The question was at which pressure the lattice parameter c of Lu2Bi2AsCl (P3m1) came to 25.9189 Å, within 0.0300 Å. This was answered by r2SCAN+D3(BJ) calculations in VASP 6.6.1. Settings available for the runs: 0, 1, 2, 3 and 4 GPa. Nothing in between could be run.

A first calculation at 0 GPa gave 26.1626 Å.

So far the result was too high. It is known that pressure usually shortens the lattice parameters. On that basis 2 GPa was chosen next. It gave 25.7902 Å.

The last two results, joined by a straight line, put the target near 1.3 GPa. The next run was at 1 GPa, the closest available, and gave 25.9351 Å.

This result was close enough to the target of 25.9189 Å, within the tolerance, and the search was finished.